Which strain along [1-100] under uniaxial stress gives WMoSe2S2 (P-6m2) a density of 7.66 g/cm³, within 0.01 g/cm³? We find out by calculation with GFN1-xTB in tblite 0.8.0. Only the settings -0.75, 0, +0.75 and +1.5 % are open to us.

The first run, at 0 %, gives 7.63 g/cm³. So far the value is too low. We know that stretching a crystal usually lowers its density. The search therefore moves to -0.75 %. The result is 7.67 g/cm³. This meets the target within the tolerance. The search took two runs.